Finding the biaxial strain in the plane normal to [001] at which CdS (zinc blende) reaches a chosen pressure

The aim is a pressure of −0.54 GPa for CdS (zinc blende), within 0.03 GPa, by changing the biaxial strain in the plane normal to [001]. Each setting was calculated with PBE, using the unnamed code. One thing to be aware of is that the setting cannot be varied freely. Runs are possible at -3, -2.5, -2, -1.5, -1, -0.5, +0.5, +1, +1.5, +2, +2.5 and +3 % and at no other values.

At +2.5 %, the starting point, the result is −0.73 GPa. The current result is too low, and stretching a crystal lowers the pressure in it. Putting those two together, the next setting to try was −1 %. It gave 0.33 GPa. A straight line through the last two runs reaches the target at about +1.87 %. The nearest setting available is +2 %, which gives −0.60 GPa. The results at −1 % and +2 % bracket the target. A run at +1 %, between them, gives −0.31 GPa. With the target somewhere between +1 % and +2 %, the obvious next setting is +1.5 %. The result is −0.45 GPa. Between +1.5 % and +2 % there is no setting left to try, and neither result is within the tolerance of the target. The target, −0.54 GPa, lies between them. The nearest result is that of +2 %, −0.60 GPa, and a linear interpolation puts the crossing at about +1.80 %.